Which of 12 crystals of space group P6_3/mmc reaches a density of 3.0 g/cm³, within 0.7 g/cm³? We compute candidates one by one using RPBE in VASP. Known beforehand for all candidates, the mean atomic mass is:

```
candidate,mean atomic mass (u)
SrMg2,45.41
Na3Bi,69.49
In,114.82
Au,196.97
P,30.97
Ta,180.95
Rh,102.91
Os,190.23
La,138.91
Pd,106.42
Re,186.21
Be,9.01
```

Within crystals of space group P6_3/mmc, earlier results show that a higher mean atomic mass mostly means a higher density. The search relies on this rule for these crystals only.

Starting candidate La. Result: 5.9 g/cm³.

That is too high, so we move to a crystal with a lower mean atomic mass: In, at 114.82 u. It gives 6.6 g/cm³.

In breaks the expected trend and moves the value away from the target. We note that the mean atomic mass is not everything and continue. Since the value is too high, we try Rh, which has a lower mean atomic mass (102.91 u). Result: 11.9 g/cm³.

Rh goes the wrong way despite its mean atomic mass. The mean atomic mass alone does not decide the outcome, and the search goes on. Since the value is too high, we try P, which has a lower mean atomic mass (30.97 u). Result: 3.5 g/cm³.

This crystal is the one the search looks for, so it stops here.